### Finding the biaxial strain in the (11-20) plane that gives Cd2SeS (P3m1) a target band gap

This workflow looks for the biaxial strain in the (11-20) plane that brings the band gap of Cd2SeS (P3m1) to 0.58 eV, with a tolerance of 0.01 eV. The calculations use PBEsol in VASP 6.6.1. The set of settings for which runs can be carried out is fixed to 0, +0.75, +1.5 and +2.25 %.

The first run, at 0 %, gives 0.65 eV. Because the first run was made at an extreme setting and came out too high, every remaining choice lies on one side of it. The workflow therefore moves to +0.75 %, and this run returns 0.58 eV. That is close enough to the target of 0.58 eV, and the search stops after two runs.